The task is set for MnFe2Ni9 (Cmmm). At which pressure does its density come to 9.229 g/cm³, within 0.020 g/cm³? Calculations with PBEsol in VASP are used to answer this. Calculations can be carried out at 0, 3, 6 and 9 GPa, and at no other settings.

At 0 GPa, a first value of 8.995 g/cm³ is obtained.

6 GPa is chosen next. The reason is that the current value is too low and pressure raises the density. The run at 6 GPa gives 9.232 g/cm³. This is within the tolerance, and the search ends.